Mean nearest-neighbour distance of Cs2LiSbI6 (Fm-3m) as a function of biaxial strain in the (001) plane

This section finds the biaxial strain in the (001) plane giving Cs2LiSbI6 (Fm-3m) a mean nearest-neighbour distance of 3.1504 Å, within 0.0030 Å, using PBEsol calculations in the unnamed code. The data set contains runs at -1.5, -0.75, 0, +0.75 and +1.5 % and at no other settings.

Run 1: 0 %, result 3.1693 Å. The current value is too high. Since stretching a crystal usually moves its atoms apart, the next setting is -1.5 %, which gives 3.1317 Å. Fitting a straight line to the last two results puts the target near -0.75 %. The run at -0.75 %, the closest available setting, gives 3.1503 Å. That lies within the tolerance, so no further runs are made.